### Finding the biaxial strain in the (001) plane at which Si2Ge3Sn (I-4m2) reaches a chosen in-plane stress

This part asks at which biaxial strain in the (001) plane the in-plane stress of Si2Ge3Sn (I-4m2) comes to 2.80 GPa, with a tolerance of 0.30 GPa. To answer this, calculations were run with GFN1-xTB in tblite. Calculations can only be carried out at the following settings: -3, -1.5, +1.5 and +3 %.

At −1.5 %, the first calculation gives −1.54 GPa.

The current result is too low. From physics it is known that more stretching needs more tensile stress. Following this, the next run used +3 % and gave 2.68 GPa.

The result is within the tolerance, so the search is complete after two runs.